We want the thickness of a film with (110) faces at which V2CN (P4/mmm) has a surface energy of 1.166 J/m². A deviation of up to 0.001 J/m² is acceptable. The calculations use PBE in VASP. Only the settings 4.1, 6.2, 8.3 and 10.3 Å are open to us.

At 8.3 Å, the first run yields 1.082 J/m². We are below the target. To learn the direction, a second run is needed. At 6.2 Å it gives 1.166 J/m². This falls within the tolerance. No further runs are needed.